### Finding the thickness of a film with (11-20) faces that gives Li2HCl (R-3m) the wanted ionisation energy

The ionisation energy of Li2HCl (R-3m) depends on the thickness of a film with (11-20) faces. Target: 6.03 eV, tolerance 0.02 eV. Each run is an HSE06@PBE calculation in GPAW. The crystal structures were relaxed beforehand with PBEsol. Results can be obtained only for 5, 8.3, 11.6 and 15 Å.

We begin at 15 Å and get 6.24 eV. Run one was made at an extreme setting and came out too high. That leaves settings on one side only. 11.6 Å is next, with a result of 6.14 eV.

Still short of the target. We continue in the same direction to 8.3 Å and get 6.02 eV. The target was 6.03 eV. This result is within the tolerance, so the search stops.

Run log, in chronological order:

```
thickness (Å)	ionisation energy (eV)
15	6.24
11.6	6.14
8.3	6.02
```